Matching a required effective electron mass within crystals that contain niobium

Which of 8 crystals that contain niobium has an effective electron mass of 0.29 mₑ, to within 0.04 mₑ? Each candidate is calculated in turn with LAK in VASP. Before these calculations, the structures had been relaxed using PBEsol. Previously calculated values of the band gap are as follows for each candidate.

```
candidate         band gap (eV)
NbPb2BiO6 (Pmm2)          1.809
Li2TaNbO6 (C2)            4.336
NbVO5 (Cm)                2.155
NbBiO4 (Cmmm)             1.777
LiNbS3 (C2/m)             0.830
Li2TaNbO6 (R-3)           3.482
Nb2AgBiO6 (Pmm2)          0.303
NbGaC2 (P6_3mc)           0.435
```

In earlier results for crystals that contain niobium, those with a larger band gap have mostly had a larger effective electron mass. This trend, which holds for crystals that contain niobium, is used to guide the choice.

First, Li2TaNbO6 (R-3) is calculated: 0.67 mₑ. This is too high, so a crystal with a smaller band gap is tried next: NbVO5, whose band gap is 2.155 eV. It gives 1.50 mₑ. The result for NbVO5 moved away from the target, against the rule of thumb, so the band gap is not all that counts. As the result is too high, the search moves to a smaller band gap, choosing NbGaC2 (0.435 eV). This gives 0.32 mₑ. With this result the crystal sought has been found, and the search ends.